The aim was to find the biaxial strain in the (001) plane that brings the density of Al3Ga3In2N8 (Pm) to 5.52 g/cm³, within 0.02 g/cm³. The calculations used PBEsol in VASP. Only the settings -3, -2, -1 and 0 % can be computed.

The first run, at 0 %, gave 5.47 g/cm³.

So far the result is too low. It is known that stretching a crystal usually lowers its density. The search therefore moves to −1 %. There the value is 5.55 g/cm³. No available setting meets the tolerance. The results for −1 % and 0 %, two adjacent settings, lie on either side of 5.52 g/cm³. The better of these is −1 %, giving 5.55 g/cm³. Interpolating linearly between them, the target would be reached at about −0.6 %.